8 films with (100) faces that contain phosphorus are candidates. Goal: electron affinity 3.932 eV within 0.030 eV. The electron affinity of each is computed in turn with LDA in VASP 6.6.1. The mean nearest-neighbour distance of each candidate is known from earlier calculations:

```
candidate,crystal structure,film,mean nearest-neighbour distance (Å)
Al2Ga2InP5(100),Imm2,5.8 Å,2.354
Ga3SbAsP(100),Imm2,8.1 Å,2.406
B3PN2(100),Imm2,8.3 Å,1.589
In5SbAs2P2(100),I-4m2,4.3 Å,2.532
Al3As2P(100),I-4m2,3.9 Å,2.338
In3AsP2(100),Imm2,4.2 Å,2.486
Al3AsP2(100),Imm2,7.8 Å,2.341
GaIn2P3(100),Imm2,8.0 Å,2.387
```

The choice relies on earlier results for films with (100) faces that contain phosphorus: where the mean nearest-neighbour distance is larger, the electron affinity is mostly smaller.

Starting with GaIn2P3(100), the calculation gives 4.256 eV.

A candidate with a larger mean nearest-neighbour distance should bring the value down. The next one is In5SbAs2P2(100), whose mean nearest-neighbour distance is 2.532 Å, and it gives 3.924 eV.

With a target of 3.932 eV, this crystal meets the criterion, and no further crystals are needed.